Among 13 crystals that contain oxygen, we look for a crystal whose density equals 7.21 g/cm³ within 0.20 g/cm³. Each candidate is calculated in turn with LDA in SIESTA.

The table collects the mean atomic mass of the candidates, which we know before starting.

```
candidate,structure,mean atomic mass (u)
SrZrO3,P4/mbm,45
Li2H2SO,Pm,11
HfGeO4,I4_1/amd,53
NiO2,fluorite,30
AlAgO2,R-3m,42
Li8WO6,R-3,22
Ga2Cd3SnO8,Cm,52
ZnSO4,F-43m,27
MgSn7O8,I4mm,61
BaZr2PbO6,Pmm2,62
TaWO3,Cm,83
KNb2BiO6,I-42m,53
BaCa2Ti3O9,Cmmm,34
```

Among crystals that contain oxygen, a higher mean atomic mass mostly goes with a higher density in earlier results. We use this trend to choose the next candidate.

The search begins with MgSn7O8, which yields 6.02 g/cm³. Since the result is too low, the next candidate has a higher mean atomic mass. For BaZr2PbO6 (62 u), we obtain 7.28 g/cm³. The result identifies this crystal as the one sought.